The goal is to find the share of Al replaced by In at which the transverse speed of sound for AlSiCN (P3m1) comes to 4.410 km/s, within 0.100 km/s. I ran r2SCAN calculations in VASP at several settings. Keep in mind that runs are only possible at 0, 33.3, 66.7 and 100 %, so the answer has to be one of those settings.

The first run, at 66.7 %, gives 4.974 km/s.

The value is above the target, but a single run doesn't show the direction. A second run at 0 % gives 6.989 km/s.

A straight-line fit to the last two runs points to about 85 %. The nearest setting is 100 %, with a result of 4.347 km/s.

This one is inside the tolerance, which ends the search.